## Target mean nearest-neighbour distance: a search through crystals of space group P4/mmm that contain lead

The question was which of 11 crystals of space group P4/mmm that contain lead came to a mean nearest-neighbour distance of 2.6165 Å, within 0.0400 Å. Candidates were calculated one after the other with PBE in VASP.

Before the runs, the mean atomic mass of all candidates was available, as follows.

| candidate | mean atomic mass (u) |
|---|---|
| Ba2SrPbO | 117 |
| Ti2SnPbS6 | 61 |
| GeSnPb4 | 170 |
| Mn6GePb | 76 |
| VGaPb2O6 | 63 |
| CuPbSe2 | 107 |
| ZnPbS2 | 84 |
| Ba4Zr5PbO15 | 58 |
| Zr2HfPb3O9 | 75 |
| Cs2BaPbCl6 | 82 |
| Cs2SrPbCl6 | 77 |

Previous results for crystals of space group P4/mmm that contain lead had shown that the mean nearest-neighbour distance was mostly larger where the mean atomic mass was higher. This was used to pick candidates.

First candidate: Cs2SrPbCl6. Its mean nearest-neighbour distance came out as 3.0987 Å. Above target, so the search went to Ba4Zr5PbO15, whose mean atomic mass of 58 u is lower. Result: 2.2816 Å. A linear estimate gave a mean atomic mass of about 66 u for the target. Among the remaining crystals, VGaPb2O6 (63 u) came nearest. It gave 2.0711 Å. The run on VGaPb2O6 did not follow the rule of thumb and took the result away from the target. Other factors besides the mean atomic mass were at work. The search went on. To bring the value up toward the target, a higher mean atomic mass was tried: Mn6GePb, at 76 u, which gave 2.6196 Å. That matched the target of 2.6165 Å within the tolerance, and the search among crystals stopped here.